Which of 8 crystals of two elements has an elastic constant C11 of 80 GPa, within 4 GPa? The elastic constant C11 is calculated with PBE+D3(BJ) in GPAW, one candidate at a time. Below are the candidates with their volume per atom, taken from earlier calculations.

```
candidate    structure  volume per atom (Å³)
GaSe             P-6m2                24.540
CdSe            P4/nmm                24.133
TiS2         CdI2 type                17.931
MoS2          P6_3/mmc                17.258
CuH           wurtzite                 7.737
NbS2         CdI2 type                18.216
TiS2             Fd-3m                18.461
AlSb       zinc blende                28.977
```

Earlier results for crystals of two elements show that a larger volume per atom mostly goes with a lower elastic constant C11. This guides the choice among these candidates.

The search begins with TiS2 (CdI2 type). The result is 149 GPa.

Too high. Next comes GaSe, whose volume per atom is larger at 24.540 Å³. Its result is 93 GPa.

Since the result is too high, the next choice is AlSb, with a larger volume per atom of 28.977 Å³. The calculation gives 82 GPa.

After three runs, AlSb reaches 82 GPa, which meets the target of 80 GPa.